Here we search 13 crystals that contain sulfur for a formation energy of -0.626 eV/atom, allowing 0.020 eV/atom either way. Every calculation is a PET-MAD-S 1.6+D3(BJ) run in UPET, made for one candidate before moving on. For each candidate the volume per atom has been calculated before, and the values are listed in the table.

```
candidate          volume per atom (Å³)
Zn3BeS4 (P3m1)                     18.0
Ga2SeS (P-6m2)                     22.8
Li2LaBiS4 (C2/m)                   21.7
Zn2Cd3Se2S3 (R3m)                  23.9
LiSbS2 (C2/c)                      20.8
IrPS (Pmn2_1)                      15.5
Ga4TeSeS2 (P3m1)                   24.2
Cd3SeS2 (P3m1)                     26.0
In3SbSe4S2 (Cm)                    25.3
Cd3HgSe3S (Pm)                     27.7
Sc2BeP2S (P-6m2)                   21.0
MoSeS (R3m)                        19.2
TiSn4S10 (C2/m)                    22.3
```

We are guided by earlier results for crystals that contain sulfur: within this group, a larger volume per atom mostly goes with a higher formation energy. Take IrPS first. Its calculated formation energy is -0.890 eV/atom. Too low, so a larger volume per atom is wanted. We take MoSeS (19.2 Å³), which yields -0.906 eV/atom. The value for MoSeS lies further from the target than before. The volume per atom is evidently not all that counts, and we proceed. Since the value is too low, we choose Ga2SeS, with a larger volume per atom of 22.8 Å³, and obtain -0.757 eV/atom. Drawing a straight line through the two most recent results, we expect the target near a volume per atom of 26.0 Å³. The closest remaining candidate is Cd3SeS2, at 26.0 Å³, which yields -0.812 eV/atom. With Cd3SeS2 the value has moved the wrong way, which shows that the volume per atom is not the only factor. We carry on with the search. To bring the value up, we move to Cd3HgSe3S, whose volume per atom of 27.7 Å³ is larger. Its result is -0.641 eV/atom. This is the crystal that meets the target of -0.626 eV/atom, and we stop after five runs.